The target is a degree of spin polarisation near the Fermi level of 47 %, within 2 %. The candidates are 10 crystals of space group P4/nmm. Each is calculated in turn with LDA in VASP. A separate relaxation with PBEsol gave the crystal structures.

For every candidate, the mean atomic mass is already known. It is listed below.

<table>
<tr><th>candidate</th><th>mean atomic mass (u)</th></tr>
<tr><td>CsMnP</td><td>72.9</td></tr>
<tr><td>Co2As</td><td>64.3</td></tr>
<tr><td>CaMnSi</td><td>41.0</td></tr>
<tr><td>FeNi</td><td>57.3</td></tr>
<tr><td>MnFe</td><td>55.4</td></tr>
<tr><td>MnAuSb</td><td>124.6</td></tr>
<tr><td>Fe2As</td><td>62.2</td></tr>
<tr><td>LaMnAs</td><td>89.6</td></tr>
<tr><td>Mn2As</td><td>61.6</td></tr>
<tr><td>MgMnGe</td><td>50.6</td></tr>
</table>

Among crystals of space group P4/nmm, a higher mean atomic mass mostly goes with a higher degree of spin polarisation near the Fermi level. Earlier results show this. We use it to pick the next candidate. We start with CaMnSi. The result is 12 %. Too low. The next candidate needs a higher mean atomic mass. We take CsMnP, at 72.9 u. The result is 53 %. The last two results define a straight line. It reaches the target at a mean atomic mass of roughly 68.2 u. The nearest candidate left is Co2As, at 64.3 u, which gives 46 %. This crystal fits. The search is complete after three runs.